Crystals that contain zirconium screened for band gap

Among 9 crystals that contain zirconium, I searched for one with a band gap of 2.01 eV, within 0.20 eV. The calculations used PBEsol in Quantum ESPRESSO, one candidate per run. The geometries come from an earlier relaxation with PBE. That is not the method behind the values here.

The candidates and their known mean atomic mass:

| candidate | structure | mean atomic mass (u) |
|---|---|---|
| Zr2NbCN2 | P3m1 | 52.56 |
| Zr3HfO8 | Amm2 | 48.35 |
| ZrTiO4 | P2_1/m | 33.85 |
| Zr3HfO8 | P1 | 48.35 |
| ZrSi2SnO8 | P1 | 32.84 |
| ZrSnO4 | Cmmm | 45.66 |
| Zr2HfVN4 | P4mm | 58.49 |
| Zr2HfSiO8 | I-4 | 43.08 |
| ZrNbPb2O6 | P4/mmm | 69.45 |

Among crystals that contain zirconium, a higher mean atomic mass mostly goes with a smaller band gap. That is what earlier results show. It guided my choice here.

The first candidate is Zr2HfVN4. Its band gap comes out as 0.00 eV.

That is too low. So the next candidate has a lower mean atomic mass: ZrSnO4, at 45.66 u. It gives 1.93 eV.

That settles it, after two runs in total.